# Tuning the band gap of BaSr2Sn3O9 (P4/mmm) by biaxial strain in the (001) plane

The band gap of BaSr2Sn3O9 (P4/mmm) is to be brought to 0.539 eV, within 0.050 eV, by choosing the biaxial strain in the (001) plane. The calculations use SIESTA 5.4.2 with PBE. Before these calculations, the structures were relaxed with PBEsol. Calculations can be done at -3, -1.5, 0, +1.5 and +3 % and at no other setting.

The search begins at 0 %, with a result of 0.933 eV. The result exceeds the target, and a single run gives no direction. A second run at -1.5 % yields 1.192 eV. The last step went the wrong way, so the next run is at +1.5 %, on the other side. It gives 0.677 eV. The last two runs, joined by a straight line, point to about +2.3 %. At +3 %, the nearest setting available, the result is 0.421 eV. The search ends without a setting within the tolerance. Between +1.5 % and +3 %, which are adjacent, the result crosses 0.539 eV, and +3 % comes closest with 0.421 eV. Interpolating linearly between them gives roughly +2.3 %.

The runs discussed so far appear in the table below, in chronological order.

| strain (%) | band gap (eV) |
|---|---|
| 0 | 0.933 |
| -1.5 | 1.192 |
| 1.5 | 0.677 |
| 3 | 0.421 |